**Finding a crystal with a chosen net spin moment per atom among crystals of space group P4mm that contain chromium**

Which of these 9 crystals of space group P4mm that contain chromium has a net spin moment per atom of 0.943 μB, within 0.030 μB? We calculate the net spin moment per atom for one candidate at a time, using PBE in VASP. Each candidate's density of states near the Fermi level is known from earlier calculations, as shown in this table:

```
candidate    DOS within 0.2 eV of the Fermi level (states/eV per atom)
CrAlInCu                                                         0.457
Hf2CrMoN4                                                        0.469
CrFe2Ni                                                          0.872
Mn3Zn2Cr3C2                                                      0.984
Hf3CrC2N2                                                        0.236
Zr2HfCrN4                                                        0.350
HfNbCr2N2                                                        0.402
CrFeNi2                                                          1.035
Li3Zn3Cr2                                                        0.513
```

Earlier results tell us something useful about crystals of space group P4mm that contain chromium: when the density of states near the Fermi level is higher, the net spin moment per atom is mostly larger as well. This guides which candidate we pick.

First we calculate Zr2HfCrN4 and get a net spin moment per atom of 0.354 μB. Since the result is too low, the next candidate should have a higher density of states near the Fermi level. We take CrFe2Ni (0.872 states/eV per atom) and get 1.159 μB. Too high. So we look for a lower density of states near the Fermi level and choose Li3Zn3Cr2, at 0.513 states/eV per atom. Its result is 0.947 μB. This is the one we were after, with the target of 0.943 μB met, and the search ends after three runs.